Among 13 crystals of three elements, I looked for one with a maximum lasting d-shell moment of 3.935 μB (within 0.100 μB), calculating candidates one by one with PBEsol+DMFT in w2dynamics 1.1.5 on the bands of Quantum ESPRESSO 7.5. The geometries used here come from an earlier relaxation with r2SCAN. The DMFT results are for the paramagnetic state at 600 K.

The table below gives the maximum instantaneous d-shell moment of the candidates, taken from earlier calculations.

\begin{tabular}{lr}
\hline
candidate & max. instantaneous moment of a d shell (μB) \\
\hline
PdRhO2 (R-3m) & 1.0 \\
Al2RhIr (Heusler) & 1.1 \\
TaNbN2 (Pmm2) & 1.6 \\
TiAl4Cu (I4/mmm) & 1.7 \\
NaTi2O4 (spinel) & 1.2 \\
VGaO3 (R3c) & 2.1 \\
VIn3O6 (R3) & 2.1 \\
CaNbO3 (R-3c) & 1.5 \\
MnPt2Sn (Heusler) & 4.0 \\
PdRuO2 (R-3m) & 1.5 \\
BaRu2As2 (I4/mmm) & 1.5 \\
Ba3PdO4 (I4/mmm) & 0.9 \\
Cr2Pd3Pt5 (Pm) & 3.9 \\
\hline
\end{tabular}

The choice of the next candidate is guided by earlier results for crystals of three elements, in which a larger maximum instantaneous d-shell moment mostly coincided with a larger maximum lasting d-shell moment. The first candidate is TaNbN2, with a calculated maximum lasting d-shell moment of 0.052 μB. That is too low, so the next candidate should have a larger maximum instantaneous d-shell moment: Cr2Pd3Pt5, at 3.9 μB. It gave 3.751 μB. A linear estimate from the last two results points to a maximum instantaneous d-shell moment near 4.0 μB. The closest remaining candidate is MnPt2Sn, at 4.0 μB, which gives 3.922 μB. With this result, the crystal sought has been found, after three runs.